We search 9 crystals that contain strontium for a Fermi velocity of 6.633 ×10⁵ m/s, with a tolerance of 0.200 ×10⁵ m/s. Candidates are calculated one by one using AM05 in SIESTA.

Earlier calculations give the volume per atom for every candidate. These values are collected in the following table.

| candidate | structure | volume per atom (Å³) |
|---|---|---|
| SrTl | CsCl type | 33.29 |
| SrCd | CsCl type | 31.48 |
| SrLa | R-3m | 42.08 |
| SrMg | CsCl type | 35.25 |
| SrHg | CsCl type | 29.00 |
| SrLa | CsCl type | 42.16 |
| SrCuO2 | P4/mmm | 13.09 |
| SrLa | WC type | 41.96 |
| SrLa | Cmmm | 41.78 |

Earlier results for crystals that contain strontium suggest a rule. Those with a larger volume per atom mostly show a lower Fermi velocity, and this steers the choice. First we calculate SrMg: the Fermi velocity is 4.955 ×10⁵ m/s. We need a higher value and therefore a smaller volume per atom. The next candidate, SrHg (29.00 Å³), yields 6.636 ×10⁵ m/s. This crystal meets the target of 6.633 ×10⁵ m/s, and the search stops here.